There are 11 crystals of space group P-62m that contain phosphorus to choose from. We want one with a density of 10.886 g/cm³, give or take 0.200 g/cm³. Each candidate is calculated in turn with PBE in Quantum ESPRESSO. One property is known from the start: the mean atomic mass. The table lists it for every candidate.

```
candidate	mean atomic mass (u)
ScRuP	59
NiMoP	62
ZrZnP	63
ZrRuP	74
CrFePd2P2	64
TiCrP	44
Ti3P2S3	38
FeNiP	49
FeCuP	50
FePtP	94
CoNiP	50
```

Among crystals of space group P-62m that contain phosphorus, a higher mean atomic mass mostly goes with a higher density, according to earlier results. The search uses this to pick the next candidate.

For TiCrP, the first candidate, the density is 5.661 g/cm³. That falls short. Next is FePtP, whose mean atomic mass is higher at 94 u. The calculation yields 11.151 g/cm³. That is too high. So the next crystal should have a lower mean atomic mass. We pick ZrRuP, with 74 u. It gives 8.052 g/cm³. The search ends here without a match. Going by the results so far and the rule behind the search, the wanted crystal should have a mean atomic mass between 74 u and 94 u. None of the untried candidates falls in that range. The closest result came from FePtP, at 11.151 g/cm³.